## Which of the crystals of three elements has the wanted band gap

The task here is to find, among 13 crystals of three elements, a crystal whose band gap is 7.257 eV within 0.200 eV. Each candidate is calculated in turn with r2SCANh in VASP. These calculations start from structures relaxed with PBEsol, not with the method used for the properties themselves. The mean atomic mass of each candidate is already known and is listed in the table below.

| candidate | mean atomic mass (u) |
|---|---|
| Ti2N2O (Cmc2_1) | 28 |
| LiSb3O8 (P2_1/c) | 42 |
| MgZnTe2 (P3m1) | 86 |
| GaCuO2 (R-3m) | 41 |
| GaIn3Sb4 (P-43m) | 113 |
| HfGeO4 (P-42_1m) | 53 |
| Zn2TeSe (P-4m2) | 84 |
| Al2InN3 (P3m1) | 35 |
| Al4GaAs5 (R3m) | 55 |
| FeHO2 (C2/c) | 22 |
| AlGaO3 (C2/m) | 29 |
| Au4AsF (P-43m) | 147 |
| AlPO4 (P3_121) | 20 |

The search is guided by a trend seen in earlier results for crystals of three elements, namely that those with a higher mean atomic mass mostly have a smaller band gap. Our first calculation is for MgZnTe2, and the result is 2.419 eV. This is too low, so the next candidate should have a lower mean atomic mass. We take FeHO2, with a mean atomic mass of 22 u, and obtain 2.496 eV. We are below the target, so a crystal with a lower mean atomic mass comes next. For AlPO4, with 20 u, the value is 7.269 eV. This crystal therefore meets the target of 7.257 eV within the tolerance, and the search ends after three runs.